The question is which of 12 crystals that contain copper has a maximum zone-centre phonon frequency without LO shift of 2105 cm⁻¹, within 100 cm⁻¹. The maximum zone-centre phonon frequency without LO shift is calculated with rVV10 in the unnamed plane-wave code, one candidate at a time.

For reference, the table gives the mean nearest-neighbour distance of all candidates. The numbers are from earlier calculations.

| candidate | structure | mean nearest-neighbour distance (Å) |
|---|---|---|
| AlCu | WC type | 2.5993 |
| CoCuSe2 | P-4m2 | 2.4189 |
| Ga2CuS4 | P-3m1 | 2.3147 |
| MgCu2 | cubic Laves | 2.6409 |
| NiCuH4O4 | P-1 | 1.1878 |
| CuC2N3 | Cmcm | 1.3001 |
| CuH12C4I2N20 | P4nc | 1.2571 |
| Cu2C2SN2O | Pm | 1.4206 |
| Cu2GeCl6 | R-3 | 2.2616 |
| CuSnO2 | P4mm | 2.0505 |
| AlNiCu2 | F-43m | 2.5125 |
| Cu2SnCl6 | R-3 | 2.2790 |

For crystals that contain copper, earlier data link mean nearest-neighbour distance and maximum zone-centre phonon frequency without LO shift in opposite directions. A larger mean nearest-neighbour distance mostly comes with a lower maximum zone-centre phonon frequency without LO shift. The search follows this link.

1. The search starts with MgCu2. The result is 298 cm⁻¹.
2. This lies below the target. Next is CuSnO2, whose mean nearest-neighbour distance is smaller, at 2.0505 Å. Its result is 509 cm⁻¹.
3. The last result is too low. A smaller mean nearest-neighbour distance should help, so Cu2C2SN2O (1.4206 Å) is calculated. It gives 2153 cm⁻¹.

This crystal reaches 2105 cm⁻¹ within the tolerance. The search stops here.